## Which of the films that contain indium comes closest to the wanted electron affinity

Which of 14 films that contain indium has an electron affinity of 3.1 eV, within 0.1 eV? The electron affinity is calculated with HSE06@PBE in GPAW 26.7.0, one candidate at a time. All structures had been relaxed with r2SCAN before these calculations. Values of the band gap from earlier calculations are given below for all candidates.

```
candidate         crystal structure    film  band gap (eV)
MgHfIn2O6(11-20)              P-3m1   3.5 Å           3.59
LuInO3(0001)                    R-3   9.8 Å           3.68
Al2InSb3(010)                  Imm2  13.5 Å           1.19
AlInAsP(11-20)                 P3m1   8.2 Å           2.38
AlGaInAs3(11-20)               P3m1   4.2 Å           2.41
InI(001)                       Cmcm   7.0 Å           2.52
Ga4InP5(010)                     Cm   7.8 Å           1.94
GaIn2AsP2(010)                 Imm2  18.4 Å           1.40
YGaIn2N4(010)                    Cm   7.1 Å           1.87
InAlSb2(11-20)                 P3m1   6.7 Å           1.08
In3AsP2(11-20)                 P3m1   8.4 Å           1.70
GaInO3(11-20)                   R3c   5.3 Å           2.76
AlInSbP(11-20)                 P3m1   4.2 Å           2.36
Al2In2BP5(010)                   Cm   7.7 Å           1.97
```

In earlier results for films that contain indium, the band gap and the electron affinity mostly move in opposite directions: a larger band gap comes with a smaller electron affinity. The search uses this.

LuInO3(0001) is calculated first and gives an electron affinity of 1.4 eV. A value below the target calls for a smaller band gap. The choice is Al2In2BP5(010), whose band gap is 1.97 eV, and its result is 3.9 eV. Joining the last two results by a straight line gives a band gap of about 2.52 eV for the target. InI(001), whose band gap is 2.52 eV, is the nearest remaining choice and gives 3.2 eV. This is the crystal sought. The search ends after three runs.